Which of 15 crystals of 5 elements has a volume per atom of 11.5 Å³, within 0.8 Å³? To find out, we calculate the volume per atom with PBE in VASP 6.6.1, one candidate at a time. Here is the known mean atomic mass for each candidate:

```
candidate       structure  mean atomic mass (u)
LaYAlGaO6              R3                  42.1
Zn3PbTeSe2S            Pm                  90.1
TiAl8Co4NiPt2        Imm2                  59.3
Y4Sc2GaInN8            Pm                  46.4
Cd2Sn2TeSeS2         Pmm2                  91.6
Ga4Ag4TeSeS6           P1                  69.3
MgSnPb3Te2Se3          Cm                 125.7
Sc3Ge2BiTe4Se4       Pmm2                  94.0
SrCaWMoO8             I-4                  44.6
Ga6In2SbAsP6           Cm                  64.4
Ba2SrHf2TiO9         Cmmm                  60.7
AlGaIn2As2P2           Cm                  67.3
TiTa2Nb2WN6           P-6                  72.0
MgCd5Te3Se2S           Cm                  96.6
Mg5CdTe3Se2S           Cm                  67.2
```

For crystals of 5 elements, earlier results show that mean atomic mass and volume per atom tend to rise together: a higher mean atomic mass mostly means a larger volume per atom. We use this to pick the next candidate. The search begins with Sc3Ge2BiTe4Se4, giving 28.3 Å³. The value lies above the target. A crystal with a lower mean atomic mass should help, so SrCaWMoO8 (44.6 u) is next, giving 14.4 Å³. The result is above the target, so we turn to a crystal with a lower mean atomic mass, namely LaYAlGaO6 (42.1 u), which gives 11.4 Å³. This crystal fits the target of 11.5 Å³, and the search ends here.